The question here is at which biaxial strain in the (0001) plane the minimum direct gap of WMoSe4 (P-6m2) reaches 1.465 eV, within 0.020 eV, and we answer it with GFN1-xTB calculations in tblite. Because runs can only be done at -1.6, -0.8, 0, +0.8 and +1.6 %, the question has to be settled at one of these settings.

The first run, at +0.8 %, gives 1.206 eV. The value is too low, and one run cannot show which direction helps, so we add a run at +1.6 %, giving 1.136 eV. Drawing a straight line through the last two results puts the target near −2.16 %, so we run at −1.6 %, the closest setting available, and get 1.453 eV. This meets the tolerance, and the search is finished.